# Searching niobium-doped crystals that contain nitrogen for a given change in volume per atom

Among 8 niobium-doped crystals that contain nitrogen, I looked for one with a change in volume per atom of 0.93 %, within 0.04 %, calculating one at a time with PBE in Quantum ESPRESSO.

For each candidate, the distance to the site's neighbours is known from previous calculations:

| candidate | crystal structure | defect | mean distance to neighbours (Å) |
|---|---|---|---|
| WN | WC type | Nb-doped, cell of 36 atoms | 2.22 |
| HfWCN | P3m1 | Nb-doped, cell of 36 atoms | 2.31 |
| TaNO | P2_1/c | Nb-doped, cell of 24 atoms | 2.11 |
| HfTi2MoN4 | P3m1 | Nb-doped, cell of 32 atoms | 2.24 |
| ZrHfCN | R3m | Nb-doped, cell of 28 atoms | 2.30 |
| HfN | rock salt | Nb-doped, cell of 54 atoms | 2.31 |
| TiN | rock salt | Nb-doped, cell of 32 atoms | 2.17 |
| Zr4CN3 | R-3m | Nb-doped, cell of 32 atoms | 2.29 |

The guide here was a trend from earlier results for niobium-doped crystals that contain nitrogen, in which a larger distance to the site's neighbours mostly comes with a smaller change in volume per atom.

1. I started with Nb-doped WN, which gave 0.28 %.
2. Since the result was too low, I moved to a crystal with a smaller distance to the site's neighbours, Nb-doped TiN (2.17 Å), and got 0.91 %.

So the answer is Nb-doped TiN, at 0.91 %. It took two runs.